At which strain along [001] under uniaxial stress does C (diamond) have a volume per atom of 5.490 Å³, within 0.008 Å³? Calculations with LDA in GPAW provide the answer. The calculations can only be run at the following settings: -3, -2, -1 and 0 %.

We start at 0 % and obtain 5.509 Å³.

As stretching a crystal usually gives it more volume, and the present value is too high, the search moves towards -1 %. With this setting we obtain 5.468 Å³. At this point the target of 5.490 Å³ is bracketed by the neighbouring settings -1 % and 0 %, yet both results still miss the tolerance. The closest result belongs to 0 %, namely 5.509 Å³. If we join the two results by a straight line, it crosses the target at about -0.5 %.